The goal is a mean nearest-neighbour distance of 1.7275 Å for HfSiO4 (P2), within 0.0010 Å. We look for the share of Hf replaced by Zr that gives it. The runs use SevenNet-0 in SevenNet. The catch is that runs exist for 0, 33.3, 66.7 and 100 % and for nothing in between.

First try: 100 %. That gives 1.7305 Å. With the extreme setting yielding an excessive value in the first run, the remaining candidates all lie on a single side. The subsequent calculation at 33.3 % returns 1.7227 Å. Draw a straight line through the last two runs. It hits the target at about 74 %. The nearest setting we can use is 66.7 %, and it gives 1.7253 Å. So no available setting meets the target of 1.7275 Å. The neighbours 66.7 % and 100 % bracket it. Both results miss the tolerance. The nearer one is 66.7 %, giving 1.7253 Å. A linear estimate puts the target at about 81 %.

The table below lists every run described so far. They appear in the order in which they were done.

```
share replaced (%),mean nearest-neighbour distance (Å)
100,1.7305
33.3,1.7227
66.7,1.7253
```